**Identification of a crystal with a specified mean nearest-neighbour distance among crystals that contain selenium**

This search concerns 13 crystals that contain selenium, of which one with a mean nearest-neighbour distance within 0.02 Å of 2.43 Å is to be found. Each candidate is evaluated separately in VASP with LDA. The mean atomic mass is known for all candidates, as shown in the table.

| candidate | mean atomic mass (u) |
|---|---|
| ZrSeS (P-6m2) | 67 |
| Cu2Se (Pn-3m) | 69 |
| PtSeS (P3m1) | 102 |
| SnPb4Se5 (I4/mmm) | 134 |
| HgPbTeSe (P3m1) | 154 |
| ZnCd2Te2Se (Imm2) | 104 |
| CdHg3Pb2Se3S3 (P31m) | 122 |
| PtSnSe4 (P-3m1) | 105 |
| TlSe (I4/mcm) | 142 |
| Cd8Se3S5 (Pm) | 81 |
| Ta3Pb3Se4S2 (P321) | 129 |
| Sr2Bi2Se5 (P-3m1) | 110 |
| Re2Se3S (P3m1) | 107 |

The choice of candidates is guided by earlier results for crystals that contain selenium, in which a higher mean atomic mass mostly goes with a larger mean nearest-neighbour distance.

The search begins with Cu2Se, giving 2.20 Å.

Being below the target, the result points to a higher mean atomic mass. For PtSeS (mean atomic mass 102 u), the calculation gave 2.43 Å.

With this result inside the tolerance, the search among the crystals was concluded after two runs.